# Looking for the shear strain between [0001] and [1-100] that gives ZnS (P6_3mc) the wanted minimum direct gap

Task: tune the shear strain between [0001] and [1-100] until ZnS (P6_3mc) has a minimum direct gap of 2.02 eV, within 0.01 eV. All runs are optB88-vdW in SIESTA. The available settings are limited to 0, +1.8, +3.6 and +5.4 %, and the answer must be sought among these.

We started at +3.6 % and got 2.07 eV. That is too high, and one run doesn't show which way to go, so we tried +5.4 % next. It gives 2.03 eV. That matches 2.02 eV within the tolerance. Search finished.